The question addressed here is at which share of Sb replaced by As the volume per atom of GaAlSb2 (R3m) reaches 28.853 Å³, within 0.300 Å³, and calculations with VASP at the PBEsol level are used to answer it. Because runs can be performed only at 0, 12.5, 50, 75 and 100 %, the discussion that follows is confined to these settings.

At 50 %, the initial calculation yields 25.795 Å³.

The result falls short of the target, but one run alone does not reveal which way to move, so a further calculation at 12.5 % follows and gives 28.123 Å³.

A linear estimate based on the two latest runs gives roughly 1 %, and the calculation at the closest available setting, 0 %, returns 28.956 Å³.

As this result falls within the tolerance around the target of 28.853 Å³, the search stopped at this point.